The task is to find a biaxial strain in the (100) plane for CuBSe2 (I-42d). At that biaxial strain in the (100) plane, the minimum direct gap should be 1.145 eV, within 0.010 eV. Calculations with revTPSS in VASP answer this. The geometries were not relaxed in this step. They had been relaxed with HSE06 before. The settings at which a calculation may be performed are restricted to -4.5, -3, -1.5 and 0 %.

At 0 %, the first run yields 1.426 eV. An end setting was tried first, and the value was too high. The remaining settings all lie on one side of it. Next comes -1.5 %, which gives 1.328 eV. A straight line through the last two runs reaches the target at about -4.3 %. The nearest available setting is -4.5 %. It gives 1.141 eV. The result 1.141 eV at -4.5 % is close enough to 1.145 eV. It took three runs to get there.